# Selection among crystals that contain aluminium by maximum atomic spin moment

Among 10 crystals that contain aluminium, one with a maximum atomic spin moment of 1.8 μB to within 0.1 μB is sought. Candidates are calculated one after another, using LDA in VASP. Structural relaxation preceded the calculations and was carried out with PBE. For each candidate, the density of states near the Fermi level from earlier calculations is given in the following table.

| candidate | structure | DOS within 0.2 eV of the Fermi level (states/eV per atom) |
|---|---|---|
| Al2CoB6 | R-3m | 0.45 |
| Al2CoNi | P4/mmm | 0.66 |
| Mn4AlGaB4 | C2/m | 0.69 |
| AlCo | R-3m | 1.03 |
| TiAl4W | F222 | 1.08 |
| Al2FeB6 | R-3m | 0.18 |
| La2AlRuO6 | P4/mmm | 0.38 |
| MnAl2B6 | R-3m | 0.37 |
| Ti3Al2Cu | P2/m | 1.08 |
| TiAl4Mo | F222 | 1.15 |

The selection relies on a trend seen in earlier results for crystals that contain aluminium: a higher density of states near the Fermi level mostly accompanies a smaller maximum atomic spin moment. For the first candidate, TiAl4Mo, the maximum atomic spin moment comes out as 0.0 μB. The result is too low. The next candidate therefore has a lower density of states near the Fermi level: Al2FeB6, at 0.18 states/eV per atom, which gives 1.7 μB. The result agrees with the target of 1.8 μB within the tolerance, and this crystal is therefore the one that was sought.